Crystals that contain lithium: selection by minimum direct gap

Sought: a crystal, out of 15 crystals that contain lithium, whose minimum direct gap is within 0.200 eV of 2.155 eV. Method: r2SCAN. Program: VASP 6.6.1. One candidate per run. All structures had been relaxed with PBEsol before these calculations.

For all candidates the mean atomic mass is available in advance, as listed below.

```
candidate          structure  mean atomic mass (u)
Cs2LiSbBr6            P4/mmm                  87.4
Li4YNbN4                P2/m                  26.6
Li2SiO3               Cmc2_1                  15.0
LiTaO3      cubic perovskite                  47.2
LiNbAlBiO6                Pm                  43.2
LiAgSe3C                  Cc                  60.6
LiAgCl2                 R-3m                  46.4
LiInW2O8                C2/c                  51.5
Li2Si2O5                Ccc2                  16.7
LiInMoO4                  Cm                  40.2
Li2HfWO6                P4/m                  47.2
Li2BrCl                 Amm2                  32.3
Li2WGeO6                P4/m                  36.6
LiAlO2              P4_12_12                  16.5
LiGaO2              P4_12_12                  27.2
```

The selection uses a trend seen in earlier results for crystals that contain lithium: a higher mean atomic mass mostly comes with a smaller minimum direct gap.

1. Run 1: LiTaO3, minimum direct gap 3.636 eV.
2. The result is too high. LiAgSe3C, with a higher mean atomic mass of 60.6 u, follows and gives 1.454 eV.
3. A straight line through the last two results puts the target at a mean atomic mass of about 56.3 u. Of the remaining candidates, LiInW2O8 comes nearest (51.5 u). It gives 3.514 eV.

Search ended without a match. From the results obtained and the search rule, the wanted crystal should have a mean atomic mass between 51.5 u and 60.6 u. No untried candidate falls in this interval. Closest result: LiAgSe3C, with 1.454 eV.